**Which pressure gives the target lattice parameter c in Si5Ge2C3 (Imm2)**

Aim: find the pressure at which Si5Ge2C3 (Imm2) has a lattice parameter c of 25.158 Å, within 0.010 Å. Method: LDA, run in the unnamed plane-wave code. Runs are possible only at 0, 1.5, 3 and 6 GPa.

The first run, at 0 GPa, gives 25.418 Å. So far the result is too high. It is known that pressure usually shortens the lattice parameters. The search therefore moves to 3 GPa, which gives 25.281 Å.

On a linear estimate the target lies at about 5.7 GPa. The nearest setting that can be used is 6 GPa. It gives 25.155 Å. The result is within the tolerance. The search is complete after three runs.

All runs described above, in the order they were made:

```
pressure (GPa)	c (Å)
0	25.418
3	25.281
6	25.155
```